This section searches 12 crystals of space group Fd-3m for one whose maximum atomic spin moment equals 7.0 μB, allowing a deviation of 0.2 μB. Each candidate is calculated separately in VASP with PBE+U. The volume per atom of each candidate is known from earlier calculations and is listed in the following table.

```
candidate  volume per atom (Å³)
Lu2V2O7                   11.30
Ni2Sn2O7                  10.78
Mn2Zn2OF6                 12.49
V2Ir2O7                   10.66
Cr2Rh2O7                  10.06
NaGdTe2                   32.55
Mn2Cu2OF6                 12.54
Fe2Hg2OF6                 14.01
Y2V2O7                    11.74
Gd3GaRu2                  21.66
V2Ru2O7                   10.55
Mn2Ir2O7                  11.47
```

The choice of candidates draws on earlier results for crystals of space group Fd-3m, which indicate that a larger volume per atom mostly goes together with a larger maximum atomic spin moment.

1. The first candidate is Ni2Sn2O7, with a maximum atomic spin moment of 1.5 μB.
2. Since the result falls short of the target, the next candidate is chosen with a larger volume per atom. This is Gd3GaRu2, with a volume per atom of 21.66 Å³, and its calculation yields 7.0 μB.

This crystal is therefore the one that was sought, and the search ends after two runs.